## Matching a required longitudinal speed of sound within crystals of space group C2/m

We search 10 crystals of space group C2/m for a longitudinal speed of sound of 6.45 km/s within 0.10 km/s, running PBE in CP2K on one candidate after another. We already know the volume per atom of each candidate from earlier calculations, listed here.

```
candidate  volume per atom (Å³)
K2LaScTe4                 36.54
Ge3Pb                     28.66
Sr2ScTaO6                 13.39
HfNbO4                    14.04
Pb6SeS5                   28.00
K2LaAlTe4                 35.94
SiGe2                     22.67
Rb4PdPtC4                 27.47
Hf4ZnPt                   19.71
KYC4                      18.30
```

The choice draws on earlier results for crystals of space group C2/m: where the volume per atom is larger, the longitudinal speed of sound is mostly lower.

1. Starting with SiGe2, we obtain 5.69 km/s.
2. Below target. Next comes KYC4, with a smaller volume per atom (18.30 Å³), and the result is 5.01 km/s.
3. Contrary to the guiding rule, KYC4 lands further from the target. The volume per atom does not decide the outcome alone, and we go on. To raise the value, we pick a crystal with a smaller volume per atom, Sr2ScTaO6 at 13.39 Å³. It gives 6.41 km/s.

This crystal meets the target of 6.45 km/s, so the search ends after three runs.